**Screening crystals of space group R3m by minimum direct gap**

Among 16 crystals of space group R3m, we look for one with a minimum direct gap of 2.102 eV, to within 0.100 eV. Candidates are calculated one after another with PBEsol in VASP. The mean atomic mass of each candidate is already known and is listed below.

```
candidate    mean atomic mass (u)
NaAgCl2                        50
Al3GaIn3P7                     51
Al5Sb3P2                       56
CuSbSeO                        70
Zn3Cd2Te4Se                   101
CuCNO                          26
Si3CO8                         19
Zn4Se3S                        66
B4AsP3                         26
BaSrTi2O6                      42
Cd4Te3Se                      114
CsS3Br                         62
Al5Sb3AsP                      61
Al2B3N5                        16
MgZnTeSe                       74
Tl3SbS3                       119
```

Guide for the search: in earlier results for crystals of space group R3m, a higher mean atomic mass mostly came with a smaller minimum direct gap.

1. First comes Si3CO8, whose minimum direct gap is 5.069 eV.
2. Too high, so we move to a higher mean atomic mass. For Zn3Cd2Te4Se, with 101 u, the result is 0.519 eV.
3. Too low, so we move to a lower mean atomic mass. For CsS3Br, with 62 u, the result is 1.450 eV.
4. The linear estimate from the last two results places the target near a mean atomic mass of 35 u. The closest candidate left is BaSrTi2O6 (42 u), which yields 2.066 eV.

Its value matches the target of 2.102 eV within the tolerance, so this is the crystal we were looking for.